Change in volume per atom of GaAl3N4 (P-4m2) as a function of pressure

GaAl3N4 (P-4m2): the pressure that gives a change in volume per atom of -3.18 % within 0.40 % is sought. Each run uses PBEsol+D3 in GPAW. The available settings are 5, 10, 15 and 20 GPa, and no others can be run.

Starting at 5 GPa: -2.26 %. Run one sat at the edge of the available settings and came out too high. With one side left to search, 10 GPa is next. Result: -4.28 %. Result of the search: no setting fits. The neighbours 5 GPa and 10 GPa bracket -3.18 %, but both lie outside the tolerance. Closest is 5 GPa with -2.26 %. A straight line through both results crosses -3.18 % at roughly 7.3 GPa.